Matching a wanted volume per atom across crystals of three elements

Calculations with optB88-vdW in CP2K 2026.2, one candidate at a time, look for a volume per atom of 22.002 Å³ within 0.800 Å³ among 12 crystals of three elements.

Already known mean atomic mass per candidate:

| candidate | structure | mean atomic mass (u) |
|---|---|---|
| CuSbS2 | R3m | 62 |
| SiGeO4 | Cmmm | 27 |
| HfTi2N3 | P-3m1 | 53 |
| HfTaSi | P4/nmm | 129 |
| HfSiO4 | I4_1/amd | 45 |
| ZrPbSe3 | R3m | 107 |
| NbMoSe4 | Cm | 84 |
| Nb3AsP2 | Fdd2 | 69 |
| Ge2Sb2Te5 | Cm | 114 |
| Ga4As3P | P-43m | 67 |
| GaIn5As6 | P-4m2 | 91 |
| Zn4TeS3 | P-43m | 61 |

In earlier results for crystals of three elements, mean atomic masses and volumes per atom mostly rise together: a higher mean atomic mass usually means a larger volume per atom. This guides the choice. For HfTi2N3, the first candidate, volume per atom is 10.293 Å³. Since the target is undershot, the next candidate is GaIn5As6, whose mean atomic mass is higher at 91 u, and it returns 29.069 Å³. A straight line through the last two results puts the target at a mean atomic mass of about 77 u. Nearest among those left is NbMoSe4 (84 u), giving 22.053 Å³. Close enough to 22.002 Å³, so this is the crystal sought.